# Thickness of a film with (10-10) faces needed for a chosen mean nearest-neighbour distance in MoN (P6_3/mmc)

Which thickness of a film with (10-10) faces brings the mean nearest-neighbour distance of MoN (P6_3/mmc) to 2.0768 Å within 0.0030 Å? Runs with PBE in the unnamed plane-wave code answer this. The search is limited to 5, 7.4, 9.9 and 12.4 Å. Runs at other settings are not possible.

Starting at 7.4 Å yields 2.1197 Å. The result is above the target. A single run cannot tell the direction, so the next one is at 9.9 Å. It gives 2.1281 Å. Going this way does not help. At 5 Å, on the other side, the result is 2.0784 Å. That is close enough to 2.0768 Å. The search stops after three runs.